# Biaxial strain in the (0001) plane as a control on the minimum direct gap of CaMgTe2 (P3m1)

The task is to find the biaxial strain in the (0001) plane at which the minimum direct gap of CaMgTe2 (P3m1) reaches 1.921 eV, within 0.040 eV, using PBEsol calculations in VASP. The available settings were limited to 0, +1.2, +2.4 and +3.6 %.

A first run is made at 0 % and gives 2.292 eV. With the first setting already at the limit of the range and its result too high, every remaining candidate lies on one side. Next in line is +2.4 %, with a result of 2.001 eV. The last two runs, joined by a straight line, point to about +3.1 %. The run is made at +3.6 %, the nearest available setting, with a result of 1.813 eV. None of the settings meets the tolerance. The results for +2.4 % and +3.6 %, which are neighbours, lie on either side of 1.921 eV. Closest is +2.4 % with 2.001 eV, and linear interpolation between the two places the target near +2.9 %.

The complete set of runs, in the order in which they were made, is given in the table below.

```
strain (%)  minimum direct gap (eV)
0                             2.292
2.4                           2.001
3.6                           1.813
```